Screening crystals that contain bismuth by density

Which of 17 crystals that contain bismuth had a density of 6.806 g/cm³, within 0.200 g/cm³? We calculated one candidate after another with PET-OMAD-S in UPET 0.3.1.

Below is the mean atomic mass of each candidate, which was known before the search.

| candidate | mean atomic mass (u) |
|---|---|
| CaCd2BiAs (P3m1) | 109.8 |
| AlIn2BiP2 (P3m1) | 87.9 |
| GaInBiAs (Pmm2) | 117.1 |
| GeBi2Te2Se2 (Imm2) | 129.1 |
| Bi2O3 (P-3m1) | 93.2 |
| Hf3W3Bi2 (R32) | 188.1 |
| BiSbTe2Se (Imm2) | 133.0 |
| AlGaBi2 (P4/mmm) | 128.7 |
| In2Bi3Sb (P-6m2) | 163.1 |
| GeBiAsTe4 (I-4m2) | 123.8 |
| BiPO4 (Cmcm) | 50.7 |
| TaAl2BiO8 (P2) | 47.7 |
| Li3BiO4 (Pmn2_1) | 36.7 |
| Ga3BiAs2 (I-4m2) | 94.7 |
| MgPdBi (half-Heusler) | 113.2 |
| Mg6BiAs3 (Cm) | 58.0 |
| In5Bi3 (I4/mcm) | 150.1 |

For crystals that contain bismuth, a higher mean atomic mass had mostly come with a higher density in earlier results, so the search followed that trend.

1. For the first candidate, In2Bi3Sb, the density came out as 8.834 g/cm³.
2. The value exceeded the target, so we moved to a lower mean atomic mass and took BiSbTe2Se (133.0 u), which gave 7.424 g/cm³.
3. Following a straight line through the last two points to a mean atomic mass of about 119.8 u, we chose GaInBiAs (117.1 u). The result was 6.528 g/cm³.
4. A linear estimate from the last two results gave a mean atomic mass of about 122.0 u. The closest remaining candidate was GeBiAsTe4 (123.8 u), which gave 6.966 g/cm³.

With this result the crystal was identified, and the search was complete.